Mean nearest-neighbour distance of NbWSe2S2 (single layer) as a function of biaxial strain in its plane

This section determines the biaxial strain in its plane at which the mean nearest-neighbour distance of NbWSe2S2 (single layer) reaches 2.4571 Å, within 0.0007 Å. The question is answered by calculations with GFN1-xTB in tblite 0.8.0. For this purpose, computations are limited to the values -0.75, 0, +0.75 and +1.5 %.

The starting point is 0 %, which gives 2.4522 Å. It is known that stretching a crystal usually moves its atoms apart. As the value at this stage is too low, the search proceeds to +1.5 %, which gives 2.4615 Å. Drawing a straight line through the two most recent runs gives an estimate of about +0.79 %. Of the available settings, +0.75 % lies nearest, and the run there gives 2.4568 Å. This value lies within the tolerance, and the search concludes.